Which of 10 crystals that contain tin has a net spin moment per atom of 1.2 μB, within 0.1 μB? The net spin moment per atom is calculated with LAK in VASP, one candidate at a time. Geometries come from an earlier relaxation with PBEsol. Earlier calculations give the following densities of states near the Fermi level for the candidates.

| candidate | structure | DOS within 0.2 eV of the Fermi level (states/eV per atom) |
|---|---|---|
| Co3Sn2S2 | R-3m | 0.255 |
| La2FeSnS6 | Fm-3m | 0.368 |
| Cr4AlSnC2 | P-6m2 | 0.439 |
| VGeSnC | P3m1 | 0.432 |
| CaMnSn | P4/nmm | 0.562 |
| Fe3Mo3Sn2 | R-3m | 0.685 |
| MnPtSn | half-Heusler | 0.467 |
| Fe3Sn | Fm-3m | 0.814 |
| FeRu2Sn | Heusler | 0.435 |
| Mn3Fe3Sn2 | P-6m2 | 0.726 |

In earlier results for crystals that contain tin, densities of states near the Fermi level and net spin moments per atom mostly rise together: a higher density of states near the Fermi level, a larger net spin moment per atom. The selection follows this trend.

La2FeSnS6 comes first and gives 0.4 μB.

Since that is too low, CaMnSn, with a higher density of states near the Fermi level of 0.562 states/eV per atom, is next. Result: 1.4 μB.

From the last two results, a linear estimate puts the target near a density of states near the Fermi level of 0.523 states/eV per atom. The next candidate is therefore MnPtSn, with 0.467 states/eV per atom. It gives 1.2 μB.

That is the crystal sought. Search complete after three runs.